We determine, with PBEsol calculations in VASP, the biaxial strain in the (001) plane that brings the volume per atom of Mg2SiO4 (spinel) to 9.22 Å³ within 0.02 Å³. The available settings are limited to -1.6, -0.8, 0, +0.8 and +1.6 %.

At 0 %, the first run yields 9.41 Å³. It is known that stretching a crystal usually gives it more volume. With the value so far too high, the search moves to -1.6 %, which yields 9.21 Å³. This meets the target of 9.22 Å³ within the tolerance, and no further runs are needed. By interpolation, the setting for exactly 9.22 Å³ is about -1.520 %.